Calculations with PET-OMat-S in UPET are carried out on 14 crystals of space group I-4m2, one at a time, to find one with a lattice thermal conductivity at 300 K of 71.23 W/(m K), within 3.00 W/(m K).

For all candidates, the transverse speed of sound has already been calculated. The values are collected below.

```
candidate	transverse speed of sound (km/s)
AlGa2In2As5	2.52
AlGa2In2P5	3.13
In2BP3	2.92
AlGa2In2N5	3.73
Al2InP2N	3.43
Al3As2P	3.62
B3PN2	7.92
AlGa2In2Sb5	2.09
GaIn2Sb3	1.90
AlIn2P3	3.02
GaIn2P3	2.83
AlGa2SbP2	3.02
Zn3TeS2	2.40
Zn2CdSeS2	2.37
```

Among crystals of space group I-4m2, a higher transverse speed of sound has mostly been found together with a higher lattice thermal conductivity at 300 K in earlier results, and the search is directed accordingly. Starting with B3PN2, the result obtained is 152.01 W/(m K). Since the result exceeds the target, the next candidate should have a lower transverse speed of sound. AlGa2In2N5, at 3.73 km/s, is selected and yields 71.74 W/(m K). With this result the search is complete after two runs. The crystal matches 71.23 W/(m K) within the tolerance.